Finding a crystal with a specified minimum direct gap among crystals that contain selenium

Among 10 crystals that contain selenium, one with a minimum direct gap of 0.84 eV (within 0.06 eV) is sought. Candidates are calculated one after the other with r2SCAN in GPAW. The known values of mean atomic mass for all candidates are given in the following table.

| candidate | mean atomic mass (u) |
|---|---|
| ZnPbSe2 (P6_3mc) | 107.63 |
| Cu2Se (Pn-3m) | 68.69 |
| In2CuAgTe2Se2 (C2) | 101.77 |
| Zn2SeS (P-4m2) | 60.45 |
| NaHSeO4 (P2_1/c) | 23.85 |
| HfZnCu2Se4 (I-42m) | 85.86 |
| RuSe2 (Pa-3) | 86.34 |
| Pb5Se3S2 (C2/m) | 133.70 |
| Zr3TiSe2O6 (Pm) | 47.96 |
| GaTlSe2 (I4/mcm) | 108.01 |

The choice was guided by a trend seen in earlier results for crystals that contain selenium: a higher mean atomic mass mostly comes with a smaller minimum direct gap.

For Pb5Se3S2, taken as the first candidate, 0.63 eV is obtained. Too low a value is obtained, so the search moves to a lower mean atomic mass. GaTlSe2, at 108.01 u, gives 0.79 eV. This is therefore the crystal that was being looked for, with the target of 0.84 eV met within tolerance.